The question addressed here is which biaxial strain in the (100) plane gives Zn2CdTe3 (C222_1) a minimum direct gap of 1.63 eV, to within 0.01 eV. Runs are carried out with GLLB-SC in GPAW 26.7.0. Each structure had already been relaxed with r2SCAN, and these calculations were performed on the resulting geometries. Runs may be carried out at 0, +0.75, +1.5 and +2.25 %, and at no other settings.

Run one is made at 0 % and gives 1.66 eV.

Next is +0.75 %, which gives 1.61 eV. It was chosen because the first run, at an extreme of the range, gave a value above the target, so only one side of the range was left to search.

Between the adjacent settings 0 % and +0.75 % the result crosses 1.63 eV, but neither result is within tolerance, so no available setting qualifies. The closest is +0.75 % (1.61 eV). Interpolating linearly between them gives an estimate of about +0.45 %.